The aim is to find the shear strain between [010] and [100] at which the minimum direct gap of Mg2Zn3O5 (C2/m) reaches 2.58 eV, within 0.01 eV. This is determined by calculations with PBE in VASP 6.6.1. Runs can be carried out at 0, +1.5, +3 and +4.5 % and at no other settings.

Starting at 0 % gave 2.61 eV. The first run was made at the extreme end of the available settings, and its result was too high. Only settings on one side therefore remain, and +1.5 % was taken next. It gave 2.58 eV. With this result inside the tolerance, the search was concluded after two runs.